Which of 8 crystals of space group C2/c has a minimum direct gap of 0.9 eV, within 0.2 eV? We calculate the minimum direct gap one candidate at a time with r2SCAN in VASP. Before these calculations, all structures were relaxed with r2SCAN+D3(BJ). The following table gives the known mean atomic mass of each candidate.

| candidate | mean atomic mass (u) |
|---|---|
| VS4 | 36 |
| GeF4 | 30 |
| VO4 | 23 |
| HfTiS4 | 59 |
| SnF4 | 39 |
| PbF4 | 57 |
| SiF4 | 21 |
| RuO4 | 33 |

Past results for crystals of space group C2/c point the way: a higher mean atomic mass has mostly come with a smaller minimum direct gap, and the choice follows from that. The search begins with GeF4. Its minimum direct gap is 6.6 eV. Being too high, this points towards a higher mean atomic mass. The candidate HfTiS4, with a mean atomic mass of 59 u, gives 0.9 eV. This crystal meets the requirement, which finishes the search after two runs.